Here I try to find, out of 13 crystals of two elements, one whose Debye temperature is 349 K within 10 K. Each candidate is calculated separately with SevenNet-l3i5 in SevenNet 0.13.0. Each candidate's mean atomic mass is known beforehand and appears below.

| candidate | structure | mean atomic mass (u) |
|---|---|---|
| CrNi4 | I4/m | 57.35 |
| Ta6Nb | C2/m | 168.37 |
| ZnTe | wurtzite | 96.49 |
| Fe4Ni3 | I4mm | 57.07 |
| Si11C | P3m1 | 26.75 |
| Pd3Rh | Cu3Au type | 105.54 |
| MnAg3 | Cu3Au type | 94.64 |
| Sc6O | P-31m | 40.82 |
| Co5Cu | C2/m | 59.70 |
| Si9Sn | I-4m2 | 37.15 |
| Ni3Pd | P6_3/mmc | 70.62 |
| Ni3Pd | Pmmn | 70.62 |
| Si3Ge7 | Imm2 | 59.27 |

I chose candidates with this in mind: among crystals of two elements, earlier results show that the Debye temperature is mostly lower where the mean atomic mass is higher.

1. The first candidate is Sc6O, with a Debye temperature of 433 K.
2. Too high, so next comes Ni3Pd (Pmmn) with a higher mean atomic mass of 70.62 u, giving 343 K.

So this crystal is the one I was looking for, found after two runs.